A maximum zone-centre phonon frequency without LO shift of 317.1 cm⁻¹, within 9.0 cm⁻¹, is the target for a search among 11 crystals with the cubic Laves structure. Each candidate is calculated in turn with PET-OMat-S in UPET 0.3.1.

Values of volume per atom from earlier calculations are available for all candidates. They are given below.

| candidate | volume per atom (Å³) |
|---|---|
| HfZn2 | 16.5 |
| HfMo2 | 18.1 |
| HfCd2 | 21.3 |
| HfHg2 | 21.8 |
| NaBi2 | 34.7 |
| LaAl2 | 22.6 |
| BeCu2 | 12.0 |
| Ti2Ta | 17.4 |
| HfNi2 | 13.7 |
| YAl2 | 20.4 |
| ScAl2 | 18.2 |

For crystals with the cubic Laves structure, earlier results indicate that the maximum zone-centre phonon frequency without LO shift is mostly lower where the volume per atom is larger. Candidates are chosen accordingly. The search starts with YAl2, which gives 382.7 cm⁻¹. With the result too high, LaAl2 is calculated next, as its volume per atom of 22.6 Å³ is larger. The value obtained is 316.1 cm⁻¹. This result is close enough to 317.1 cm⁻¹, and the crystal is taken as the one sought. In total, two runs were made.